Which biaxial strain in the (0001) plane gives Sc2GaInSe6 (R3) a mean nearest-neighbour distance of 2.643 Å, within 0.001 Å? We address this with PBEsol calculations in GPAW. Calculations are available only at 0, +1, +2 and +3 %.

We start at 0 %. This gives 2.613 Å.

The current result is too low. It is known that stretching a crystal usually moves its atoms apart. This points to +1 %, which yields 2.624 Å.

A straight line through the last two runs reaches the target near +2.7 %. The nearest available setting is +3 %. It gives 2.643 Å.

With this result inside the tolerance, the search stops.